This section describes a search among 12 films with (100) faces that contain arsenic for a work function of 4.363 eV (tolerance 0.050 eV). Candidates were calculated sequentially with PBEsol in Quantum ESPRESSO.

The table below gives the mean nearest-neighbour distance of each candidate, taken from earlier calculations.

```
candidate        crystal structure                    film  mean nearest-neighbour distance (Å)
Nb2SbAsP2(100)                   –  8 Å, Sb at the surface                                 2.47
MnCuAs(100)                 P4/nmm                   7.1 Å                                 2.41
CaCoAgAs2(100)               I-4m2                   6.2 Å                                 2.49
InPt2As(100)                Pmn2_1                   3.7 Å                                 2.52
Ca4SbAsO(100)                 I4mm                   6.8 Å                                 2.54
ZrCuSiAs(100)               P4/nmm                   7.3 Å                                 2.48
CaPd2As2(100)               I4/mmm                   6.4 Å                                 2.57
MnCoAs(100)                 P4/nmm                   3.6 Å                                 2.40
BaCoNiAs2(100)               I-4m2                   4.0 Å                                 2.42
SrAu2As2(100)               P4/nmm                   9.0 Å                                 2.72
Li4NiPdAs4(100)               C2/m                   6.3 Å                                 2.52
MnAs(100)                     Pnma                   8.1 Å                                 2.41
```

Previous results for films with (100) faces that contain arsenic show a general tendency for the work function to be smaller when the mean nearest-neighbour distance is larger, and candidates were chosen with this in mind.

We began with CaPd2As2(100), obtaining a work function of 4.120 eV. Since the result is too low, a candidate with a smaller mean nearest-neighbour distance was selected, namely Li4NiPdAs4(100) (2.52 Å), which gives 3.317 eV. Contrary to the expected trend, Li4NiPdAs4(100) moves the result away from the target, so the mean nearest-neighbour distance cannot be the sole guide. Being below the target, this result points to a smaller mean nearest-neighbour distance. MnCoAs(100), with 2.40 Å, was therefore calculated next and gives 4.562 eV. From the last two results, a linear estimate gives a mean nearest-neighbour distance of approximately 2.42 Å. Among the candidates not yet calculated, BaCoNiAs2(100) (2.42 Å) is nearest, and its value is 4.333 eV. This crystal is therefore the one sought, and the search ends here.